For 8 films with (11-20) faces that contain phosphorus, the electron affinity is calculated successively with PW91 in GPAW until one is found with a value of 4.118 eV, within 0.060 eV. The atomic positions and cell shapes were taken from earlier relaxations carried out with PBE. The band gaps of the candidates are known from previous calculations and are given below.

```
candidate           crystal structure                   film  band gap (eV)
GaAlP2(11-20)                    P3m1                  3.9 Å            2.1
K4ZnP2(11-20)                    R-3m                 14.2 Å            0.5
Ga2SbP(11-20)                    P3m1                  6.2 Å            0.4
In2AsP(11-20)                     R3m                  8.6 Å            1.0
Cd2Si2As3P(11-20)                   –  8 Å, P at the surface            0.4
AlIn2AsP2(11-20)                 P3m1                 10.4 Å            1.1
Al4Ga6Sb5P5(11-20)                  –  9 Å, P at the surface            0.5
Ga2PN(11-20)                     P3m1                  3.6 Å            2.3
```

Prior results for films with (11-20) faces that contain phosphorus suggest that the electron affinity is mostly smaller where the band gap is larger, and the search makes use of this relation.

The initial candidate, Ga2SbP(11-20), gives a value of 4.654 eV. The value lies above the target. The next candidate is therefore In2AsP(11-20), with a larger band gap of 1.0 eV, and its calculation yields 4.142 eV. This crystal thus satisfies the condition of the search, which ends here.